# Tuning the strain along [11-20] under uniaxial stress to reach a chosen uniaxial stress in ScAlO3 (R3m)

The goal is a uniaxial stress of -1.9 GPa for ScAlO3 (R3m), within 0.4 GPa. We look for the strain along [11-20] under uniaxial stress that gives it. The runs use rev-vdW-DF2 in CP2K. The catch is that runs exist for -2, -1, +1 and +2 % and for nothing in between.

The first run is at -2 %. It gives -4.6 GPa. Right now we are too low. From physics, more stretching needs more tensile stress. So the next run should use -1 %. That run gives -2.2 GPa. That result falls inside the tolerance. The search ends here, with two runs in total.